**Finding the pressure that gives Ir (fcc) a chosen Drude plasma energy**

The pressure is varied for Ir (fcc). The aim is a Drude plasma energy of 10.73 eV, with a tolerance of 0.01 eV. VASP 6.6.1 computes each run with rev-vdW-DF2. Only the following settings can be computed: 0, 2.5, 5 and 10 GPa.

First run: at 0 GPa, the value is 10.48 eV. An extreme setting was tried first. The value there is too low. Only one direction is left open. Setting 2.5 GPa is run next. It yields 10.55 eV. Draw a straight line through the last two points. It meets the target near 8.9 GPa. At 10 GPa, the closest setting, we get 10.74 eV. That lies within the tolerance. The search took three runs.